Screening crystals of space group P1 for a wanted band gap

This search covers 12 crystals of space group P1 and looks for a band gap of 2.14 eV within 0.20 eV, using HSE06@PBE as implemented in GPAW for one candidate after another. The atomic positions and cell shapes used here were obtained earlier with PBE.

The table below lists the mean atomic mass of each candidate, which is already known.

```
candidate	mean atomic mass (u)
GaInP6O18	25
Si2GeSn3Se12	80
AlGa3Sb2P6	55
CaZnCd2O4	49
Si2GeSn3S12	48
Ga4SeS5	52
Bi6Sb2AsPCl2O8	90
ZrZn4Si2GeN8	37
CsRbLu2Se4	111
Ga5Sb2AsP2	73
Si2GeSn3O12	38
YAl6InO12	28
```

To pick candidates we lean on earlier results for crystals of space group P1: those with a higher mean atomic mass mostly have a smaller band gap. The first candidate is AlGa3Sb2P6. Its band gap comes out as 0.45 eV. Below target, so we go to YAl6InO12, whose mean atomic mass is lower at 28 u. Result: 5.18 eV. Fitting a straight line to the last two results gives an estimated mean atomic mass of 45 u. Si2GeSn3S12, at 48 u, is the best match left. It yields 2.57 eV. The linear estimate says a mean atomic mass of about 51 u. We pick Ga4SeS5, whose mean atomic mass of 52 u is the closest available, and obtain 2.34 eV. This is close enough to the target of 2.14 eV, and the search ends with this crystal after four runs.